## Finding a match for a specified effective electron mass among crystals that contain aluminium

The goal was to identify which of 8 crystals that contain aluminium has an effective electron mass of 0.36 mₑ to within 0.01 mₑ. For this purpose, the effective electron mass was calculated with SCAN in VASP, one candidate after another. Prior to these calculations, the crystal structures were relaxed with LDA. The table below lists the minimum direct gap of each candidate, as known from earlier calculations.

```
candidate          minimum direct gap (eV)
AlGaSbAs (P3m1)                       0.67
La2AlGaS6 (C2/m)                      1.06
Al3BAs4 (R3m)                         0.69
Al3InN4 (Pm-3m)                       4.16
La2AlGaO6 (C2/m)                      4.60
Al3BP4 (R3m)                          1.54
La2AlGaSe6 (C2/m)                     0.60
Y2AlGa2InN6 (P1)                      2.84
```

Earlier results for crystals that contain aluminium link a larger minimum direct gap to a larger effective electron mass in most cases, and this tendency served as a guide in choosing among them.

The initial calculation, for Al3BAs4, gives 0.13 mₑ.

As the value lies below the target, the search continued with Y2AlGa2InN6, which has a larger minimum direct gap of 2.84 eV and gives 0.38 mₑ.

As the value lies above the target, the search continued with Al3BP4, which has a smaller minimum direct gap of 1.54 eV and gives 0.36 mₑ.

Its value matches the target of 0.36 mₑ within the tolerance, so this is the crystal that was sought.